### Target volume per atom of GaIn3Sb2AsP (Pmm2): search over the strain along [001] under uniaxial stress

At which strain along [001] under uniaxial stress does GaIn3Sb2AsP (Pmm2) reach a volume per atom of 29.01 Å³, within 0.01 Å³? This is answered with PBEsol calculations in VASP. Only the settings -3, -2, -1 and 0 % are available for calculation.

Run 1 is at 0 % and gives 29.09 Å³. The search has so far given a value that is too high. We used the fact that stretching a crystal usually gives it more volume to choose the next setting. That setting is -1 %. The result is 29.01 Å³. The deviation from 29.01 Å³ is within the tolerance. In total, the search took two runs.